Finding the share of Se replaced by Te that gives Mo4Se3S5 (Pm) the wanted mean nearest-neighbour distance

I want to find the share of Se replaced by Te at which Mo4Se3S5 (Pm) has a mean nearest-neighbour distance of 2.482 Å, to within 0.003 Å. The runs use PBE+D3(BJ) in VASP 6.6.1. The setup allows runs at 0, 33.3, 66.7 and 100 %, with no settings in between or beyond these.

The first run, at 33.3 %, gives 2.447 Å. That is too low. With one run it is not yet clear which way to go, so a second run is made at 0 %. It gives 2.431 Å. That moved away from the target. Going the other way, to 100 %, gives 2.482 Å. The target of 2.482 Å is now met within the tolerance, so the search ends after three runs.